Here we look for a crystal among 10 crystals that contain phosphorus with an effective electron mass of 0.14 mₑ, within 0.02 mₑ, calculating the effective electron mass with r2SCAN+D3(BJ)-ATM in the unnamed plane-wave code candidate by candidate. For each candidate, the minimum direct gap is known from earlier calculations:

```
candidate           minimum direct gap (eV)
Al3CuP2Se2 (P-4m2)                     1.20
In4As3P (Cmm2)                         0.37
P4S3O3 (C2)                            2.64
CaCdSn2P4 (I-4)                        1.17
B6PN5 (Cm)                             2.36
AlIn3P4 (P-43m)                        1.76
SrCdSn2P4 (I-4)                        0.53
GaIn4P5 (R3m)                          0.92
AsPO4 (Cmcm)                           1.73
BaSnP2O8 (C2/m)                        4.97
```

In earlier results for crystals that contain phosphorus, the ones with a larger minimum direct gap mostly had a larger effective electron mass as well. This serves as a guide for the search.

The first crystal calculated is Al3CuP2Se2. Its effective electron mass is 0.41 mₑ. That is above the target. Next comes In4As3P, with a smaller minimum direct gap of 0.37 eV, and it gives 0.03 mₑ. A linear estimate based on the last two results gives a minimum direct gap of about 0.61 eV. Since SrCdSn2P4 is nearest among those left, at 0.53 eV, it is calculated next and gives 0.10 mₑ. To bring the value up, a crystal with a larger minimum direct gap is needed. GaIn4P5, with a minimum direct gap of 0.92 eV, gives 0.10 mₑ. The value falls short, so the search turns to CaCdSn2P4, whose minimum direct gap is larger at 1.17 eV. Its result is 0.14 mₑ. That matches 0.14 mₑ within the tolerance, so this crystal is the one sought, found after five runs.